Which of 10 crystals of four elements has a volume per atom of 15.96 Å³, within 0.20 Å³? The volume per atom is calculated with PBE+U in VASP, one candidate at a time.

The candidates and their mean atomic masses, known in advance:

```json
[
  {"candidate": "VNiO3F2 (Cmcm)", "mean atomic mass (u)": 27.95},
  {"candidate": "Li3MnNi3O8 (C2/m)", "mean atomic mass (u)": 25.32},
  {"candidate": "RbGdW2O8 (C2/c)", "mean atomic mass (u)": 61.53},
  {"candidate": "Tl2CoSiO4 (Pc)", "mean atomic mass (u)": 69.97},
  {"candidate": "Na4VTeO6 (P-1)", "mean atomic mass (u)": 30.54},
  {"candidate": "CoWO3F2 (Cmcm)", "mean atomic mass (u)": 46.97},
  {"candidate": "CsK2VF7 (P4/mbm)", "mean atomic mass (u)": 35.91},
  {"candidate": "CsMnNiF6 (Imma)", "mean atomic mass (u)": 40.06},
  {"candidate": "Ba6VMn3O14 (Amm2)", "mean atomic mass (u)": 52.66},
  {"candidate": "NaCr3Fe2O8 (R-3m)", "mean atomic mass (u)": 29.90}
]
```

Within crystals of four elements, earlier data link a higher mean atomic mass with a larger volume per atom in most cases. This guides the choice, and the rule is not applied beyond crystals of four elements.

Na4VTeO6 comes first and gives 12.33 Å³.

The next candidate, Ba6VMn3O14, has a higher mean atomic mass of 52.66 u and gives 14.29 Å³.

This is too low, so a crystal with a higher mean atomic mass is next: RbGdW2O8, with 61.53 u. It gives 14.35 Å³.

Below target, so a higher mean atomic mass is needed. Tl2CoSiO4, at 69.97 u, gives 15.84 Å³.

This crystal is the one sought, and the search ends after four runs.